## Which biaxial strain in the (001) plane gives SnO2 (rutile) the band gap we want

At what biaxial strain in the (001) plane does the band gap of SnO2 (rutile) come to 0.99 eV, to within 0.01 eV? I looked for it with PBE, run in FLEUR. I took structures that had already been relaxed with PBEsol. The runs are limited to -1, 0, +1 and +2 %.

At 0 %, the first result is 1.07 eV. This is too high. I needed a second point to see the direction. At +2 % I get 0.91 eV. From the last two runs, a linear estimate gives about +1.0 %. The closest available choice is +1 %. The result there is 0.99 eV. This is close enough to 0.99 eV. The search ends after three runs.

Here are all the runs, in the order I made them.

```
strain (%)  band gap (eV)
0                    1.07
2                    0.91
1                    0.99
```